Which of these 9 films that contain manganese has a net spin moment per atom of 0.85 μB, within 0.02 μB? We calculate the net spin moment per atom with RPBE in GPAW, one candidate at a time. The structures used here had already been relaxed with another method, PBEsol.

The following table gives the density of states near the Fermi level for each candidate, as obtained in earlier calculations.

<table>
<tr><th>candidate</th><th>crystal structure</th><th>film</th><th>DOS within 0.2 eV of the Fermi level (states/eV per atom)</th></tr>
<tr><td>MnS(001)</td><td>–</td><td>12 Å, Mn at the surface</td><td>0.583</td></tr>
<tr><td>BaMnAu2(110)</td><td>P4/mmm</td><td>4.9 Å</td><td>0.507</td></tr>
<tr><td>MnPdGe(10-10)</td><td>–</td><td>10 Å, Pd at the surface</td><td>0.416</td></tr>
<tr><td>Mn5Pd3Pt2Ge5(10-10)</td><td>–</td><td>10 Å, Pt at the surface</td><td>0.451</td></tr>
<tr><td>Mn3Cd2S5(001)</td><td>–</td><td>12 Å, Cd at the surface</td><td>0.432</td></tr>
<tr><td>MnFeCo2B4(010)</td><td>–</td><td>8 Å, Mn at the surface</td><td>0.680</td></tr>
<tr><td>BaMn2SbP(101)</td><td>–</td><td>7 Å, Sb at the surface</td><td>0.726</td></tr>
<tr><td>BaMn2P2(101)</td><td>–</td><td>7 Å, P at the surface</td><td>0.768</td></tr>
<tr><td>Mn2FeCuPd2Si2(110)</td><td>–</td><td>8 Å, Cu at the surface</td><td>0.487</td></tr>
</table>

Earlier results for films that contain manganese show that those with a higher density of states near the Fermi level mostly have a smaller net spin moment per atom. We use this to guide the choice. The first candidate is BaMn2SbP(101), and its net spin moment per atom comes out as 0.89 μB. To bring the result down, we pick a crystal with a higher density of states near the Fermi level, namely BaMn2P2(101) at 0.768 states/eV per atom. The calculation gives 0.86 μB. This crystal meets the target of 0.85 μB within the tolerance, so it is the one we were looking for. The search took two runs.